Screening crystals that contain barium for a target value of shear modulus

The task is to find one of 9 crystals that contain barium whose shear modulus is 60 GPa, within 2 GPa. The shear modulus is obtained from calculations with PBE in the unnamed plane-wave code, made for a single candidate at a time. The formation energy of each candidate is already known from earlier calculations and is listed in the following table.

```
candidate,structure,formation energy (eV/atom)
BaSi2,P4_332,-0.374
BaSrHf2O6,Cmmm,-3.310
BaSrHf2O6,P4/mmm,-3.307
BaBe3O4,P-62c,-2.710
Ba2MoGeO6,P4/mmm,-2.223
BaSnSO2,P4/mmm,-1.594
BaSrHfTiO6,F-43m,-3.205
Ba2LaSbO6,C2/m,-2.590
BaSr2MgGe2O8,P-3m1,-2.446
```

Earlier results for crystals that contain barium show that those with a higher formation energy mostly have a lower shear modulus. This guides the choice among the candidates.

A first calculation, for BaSi2, gives 33 GPa.

This is too low, so a crystal with a lower formation energy comes next: BaSnSO2, whose formation energy is -1.594 eV/atom. It gives 57 GPa.

Being too low, this points towards a lower formation energy. The candidate Ba2MoGeO6, with a formation energy of -2.223 eV/atom, gives 86 GPa.

With the value of 57 GPa for BaSnSO2 as the nearest result, the search has reached its end. What has been computed so far, read together with the rule that shaped the search, requires a formation energy between -2.223 eV/atom and -1.594 eV/atom. Among the candidates still untried, none has a formation energy in that range.